**Picking one of the crystals that contain indium by its estimated Vickers hardness**

This search covers 12 crystals that contain indium. The target is an estimated Vickers hardness of 11.3 GPa, within 0.3 GPa. We run PET-MAD-S 1.6 in UPET for one candidate at a time.

Here is the volume per atom for each candidate, taken from earlier calculations.

\begin{tabular}{lrr}
\hline
candidate & structure & volume per atom (Å³) \\
\hline
Ga3In2As4N & R3m & 22.3 \\
In4Sb3As & P-43m & 33.2 \\
Ga2In2Sb3As & Pm & 30.3 \\
GaIn3Sb3N & Amm2 & 27.8 \\
InB3N4 & P-43m & 8.0 \\
In5As3P2 & Imm2 & 27.3 \\
GaIn5SbP5 & P3m1 & 26.1 \\
AlIn5As2P4 & P3m1 & 25.9 \\
Ga2In2Sb2AsP & Cm & 28.0 \\
AlGa2In3P6 & Cm & 22.9 \\
GaInN2 & P3m1 & 13.4 \\
Al2Ga3In2BP8 & Pm & 20.4 \\
\hline
\end{tabular}

Earlier results for crystals that contain indium show a pattern. Those with a larger volume per atom mostly have a lower estimated Vickers hardness. This guides our choice. We start with In5As3P2. Its estimated Vickers hardness comes out as 4.0 GPa. This falls short. We try GaInN2, with a smaller volume per atom of 13.4 Å³. It gives 11.2 GPa. So this crystal is the one we wanted. We stop.